### Finding the right strain along [0001] under uniaxial stress for a chosen volume per atom in WO3 (P6/mmm)

At which strain along [0001] under uniaxial stress does the volume per atom of WO3 (P6/mmm) reach 15.22 Å³, within 0.01 Å³? Calculations with PBE in SIESTA 5.4.2 can answer this. Runs were possible at a fixed set of settings only. These were -1.5, -1, -0.5 and 0 %.

The search begins at 0 %, with a result of 15.42 Å³. The search tries -0.5 % next and gets 15.35 Å³. The reason for this choice is simple. The value was too high, and stretching a crystal usually gives it more volume. A linear estimate puts the target at roughly -1.43 %. We try -1.5 %, the nearest setting, and get 15.22 Å³. That is within the tolerance, and the search ends.